Minimum direct gap of KLiI2O8 (R-3m) versus pressure: search for a target value

Runs with HSE06@PBE in GPAW determine at which pressure the minimum direct gap of KLiI2O8 (R-3m) comes to 4.02 eV, within 0.02 eV. All structures had been relaxed with PBEsol before these calculations. Only the settings 0, 2.5, 5 and 7.5 GPa are accessible to the calculations.

A first run at 0 GPa gives 4.20 eV. With the value of the first run too high at the extreme setting, the search can proceed in one direction only. It continues with 5 GPa, giving 3.91 eV. A straight line through the two latest results meets the target near 3.1 GPa, so 2.5 GPa is run next. It gives 4.03 eV. With the target of 4.02 eV met within tolerance, no further run is needed. The search took three runs.